The question is: what share of Pb replaced by Ge brings the band gap of ZnPbO2 (single layer) to 2.00 eV, to within 0.01 eV? The calculations use AM05 in SIESTA 5.4.2. The available settings are 0, 25, 50, 75 and 100 %. Values between them cannot be run.

Starting at 25 %, the calculation gives 2.06 eV. The value is above the target. With only one run we cannot tell which way to move, so we try 50 %. The result is 2.00 eV. This lies within the tolerance around the target, and the search is complete after two runs.